Selecting from crystals of three elements by volume per atom

Candidates from 8 crystals of three elements are calculated one by one with RPBE in SIESTA until one has a volume per atom of 23.195 Å³ within 0.500 Å³. Known values of mean atomic mass for the candidates are given below.

<table>
<tr><th>candidate</th><th>mean atomic mass (u)</th></tr>
<tr><td>In3Sb2P (I-4m2)</td><td>103.16</td></tr>
<tr><td>MgZrF6 (Fm-3m)</td><td>28.69</td></tr>
<tr><td>Mg3In3Si2 (Pm)</td><td>59.19</td></tr>
<tr><td>ZrHfSi2 (Pmmm)</td><td>81.47</td></tr>
<tr><td>Al3InO6 (R3)</td><td>29.18</td></tr>
<tr><td>Ti2CS (P6_3/mmc)</td><td>34.95</td></tr>
<tr><td>FeCo2Ni (P4/mmm)</td><td>58.10</td></tr>
<tr><td>ZrNb3Si4 (Pm)</td><td>60.29</td></tr>
</table>

The choice uses the trend found earlier for crystals of three elements: a higher mean atomic mass mostly comes with a larger volume per atom.

The first candidate, Al3InO6, gives 9.925 Å³.

Too low. The next candidate has a higher mean atomic mass: ZrNb3Si4, at 60.29 u, gives 16.294 Å³.

The value falls short of the target, so ZrHfSi2, with a higher mean atomic mass of 81.47 u, comes next and gives 18.431 Å³.

Since the result is too low, we turn to a higher mean atomic mass and take In3Sb2P (103.16 u). It gives 34.431 Å³.

The search stopped without a match. A mean atomic mass between 81.47 u and 103.16 u would be expected from the results and the guiding rule, but no candidate left to try falls in that range. The value closest to it was 18.431 Å³, obtained for ZrHfSi2.